# A screen of crystals that contain indium by band gap

We looked among 9 crystals that contain indium for one whose band gap came to 0.788 eV, within 0.030 eV, calculating one candidate after another with LDA in Quantum ESPRESSO 7.5. Earlier calculations had already given the mean nearest-neighbour distance of each candidate, as listed below.

| candidate | mean nearest-neighbour distance (Å) |
|---|---|
| In4SbAs2P (R3m) | 2.601 |
| In2HgSe4 (I-4) | 2.590 |
| AlInHgSe4 (I-4) | 2.454 |
| Y6InPbC2 (P4/mmm) | 2.602 |
| CsRbIn2Br3F3 (R3m) | 2.513 |
| AlIn3Sb4 (P-43m) | 2.707 |
| Al3In3As5P (P3m1) | 2.468 |
| Li2InAu (F-43m) | 2.744 |
| AlInAsP (P3m1) | 2.452 |

Previous calculations on crystals that contain indium had shown a tendency for the band gap to be smaller when the mean nearest-neighbour distance was larger. That tendency guided which candidate came next.

1. The calculation for Al3In3As5P, the first candidate, gave 0.468 eV.
2. That was too low, so the next candidate had a smaller mean nearest-neighbour distance: AlInAsP, with 2.452 Å. It gave 0.796 eV.

This was the crystal in question, since its value lay within the tolerance of the target.